The aim is to find the biaxial strain in the (001) plane that gives ZrHfO4 (P2_1/m) a density of 8.66 g/cm³, to within 0.02 g/cm³. We run calculations with PBEsol in VASP to find it. The runs are limited to -2, -1, 0, +1 and +2 %.

We begin with a run at 0 %. It gives 8.44 g/cm³.
It is known that stretching a crystal usually lowers its density. The current value is too low, so the next setting was -1 %. This run gave 8.54 g/cm³.
The last two runs give a linear estimate of about -2.2 %. The nearest available setting is -2 %. It gives 8.65 g/cm³.
This is within the tolerance of the target, so the search ends.